# Setting the electronic permittivity of GeO2 (P4_12_12) by share of Ge replaced by Si

At which share of Ge replaced by Si does the electronic permittivity of GeO2 (P4_12_12) come to 2.37, within 0.03? Calculations with PBE in VASP answer this. Only the settings 0, 25, 50, 75 and 100 % can be run.

A first calculation at 100 % returns 2.22. The first run used an end setting of the range and the result was too low. Only settings on one side remain. The next run uses 50 %, which gives 2.53. A straight line through the last two runs reaches the target at about 76 %. The nearest available setting is 75 %, which gives 2.37. This is within tolerance of the target, and the search ends.